Selecting among crystals that contain gallium by band gap

The question to be answered is which of 14 crystals that contain gallium has a band gap of 0.38 eV, within 0.05 eV. The band gap is calculated for one candidate at a time with LDA (VWN) in FLEUR MaX-R8.1. The geometries were taken from an earlier relaxation carried out with PBE+D3(BJ).

Below, each candidate is listed together with its known mean atomic mass.

```
candidate         mean atomic mass (u)
GaTlTeSe (P-3m1)                   120
GaInTe2 (P-6m2)                    110
GaBiTe2Se (R3m)                    123
GaInS2 (R3m)                        62
GaCuO2 (P4mm)                       41
GaSe (P-6m2)                        74
GaInSe2 (P-6m2)                     86
GaInSeS (P-6m2)                     74
GaS (P-6m2)                         51
GaBiTeSe2 (R3m)                    113
GaInS2 (P-6m2)                      62
GaS (P6_3mc)                        51
Ga4Te3S (P3m1)                      87
GaSe (NiAs type)                    74
```

Among crystals that contain gallium, a higher mean atomic mass has mostly been found to go with a smaller band gap. The choice of candidates is guided accordingly.

The first candidate is GaInTe2, and its band gap is found to be 0.00 eV. As the result is too low, Ga4Te3S is taken next, its mean atomic mass of 87 u being lower. The calculation gives 0.35 eV. This crystal meets the target within the tolerance, and no further candidates are examined after two runs.